## Finding the share of Al replaced by In that gives AlP (zinc blende) a chosen volume per atom

We ask at which share of Al replaced by In the volume per atom of AlP (zinc blende) reaches 22.6 Å³, within 0.3 Å³, and answer with GFN1-xTB calculations in tblite. The answer has to come from a fixed set of settings, because runs are possible only at 0, 25, 50 and 100 %.

Our first setting is 100 %. It gives 26.7 Å³. Our first choice is the setting at one end of the range, and the result is too high. Only one side is left to search. We continue with 25 %, which gives 22.6 Å³. We are now within the tolerance, so no further run is needed. The search takes two runs in total.